## Screening crystals that contain yttrium for a target density of states at the Fermi level

The question addressed is which of 9 crystals that contain yttrium reaches a density of states at the Fermi level of 1.22 states/eV per atom, within 0.05 states/eV per atom. The density of states at the Fermi level is obtained candidate by candidate from PBEsol calculations in GPAW. The volume per atom of each candidate is known from earlier calculations and is listed below.

```
candidate  structure  volume per atom (Å³)
YNb          WC type                  22.5
YNb             R-3m                  22.4
YHfC2           R-3m                  13.9
YAl2Si2        P-3m1                  19.6
YTaC2           R-3m                  12.8
YNbC2           R-3m                  12.8
YGa2          P6/mmm                  20.3
YInN2         P4/mmm                  13.5
YSc2N3         P-3m1                  12.1
```

Earlier results for crystals that contain yttrium show that those with a larger volume per atom mostly have a higher density of states at the Fermi level. This guides the choice of candidates.

For YSc2N3, the first candidate, the density of states at the Fermi level comes out as 0.02 states/eV per atom. Since the result is too low, the search moves to a larger volume per atom. The candidate YNb (WC type), whose volume per atom is 22.5 Å³, gives 1.17 states/eV per atom. This result matches the target within the tolerance, so the crystal is the one being looked for. The search required two runs.